**Locating the strain along [100] under uniaxial stress at which SrCa2F6 (I4/mmm) attains a given volume per atom**

The task is to find the strain along [100] under uniaxial stress that brings the volume per atom of SrCa2F6 (I4/mmm) to 14.04 Å³ within 0.01 Å³. To this end, calculations were performed with PET-OMAD-S in UPET. The runs are restricted to -1.5, 0, +1.5 and +3 %, and no other settings are available.

The initial run was made at +1.5 % and produced 14.21 Å³. It is established that stretching a crystal usually gives it more volume. Given that the value so far is too high, the next setting to examine is -1.5 %, and its result is 14.04 Å³. The search is therefore complete, having required two runs in total.